To determine at which pressure the mean nearest-neighbour distance of Nd2NiO4 (I4/mmm) comes to 2.1148 Å (within 0.0020 Å), we performed a series of rigid-ion Morse calculations with LAMMPS. Runs can be carried out only at 0, 3, 6 and 9 GPa, with no intermediate settings.

A first calculation at 0 GPa gives a value of 2.1309 Å. With the current value too high, the choice of the next setting follows from the fact that pressure usually brings the atoms closer together. Accordingly, 6 GPa is calculated next and yields 2.1008 Å. The linear estimate based on the last two runs is about 3.2 GPa, and the closest setting that can be used, 3 GPa, gives 2.1151 Å. With this result inside the tolerance, the search stops, having taken three runs in total.

All runs described above are summarised below, listed in the sequence in which they were performed.

```
pressure (GPa)  mean nearest-neighbour distance (Å)
0                                            2.1309
6                                            2.1008
3                                            2.1151
```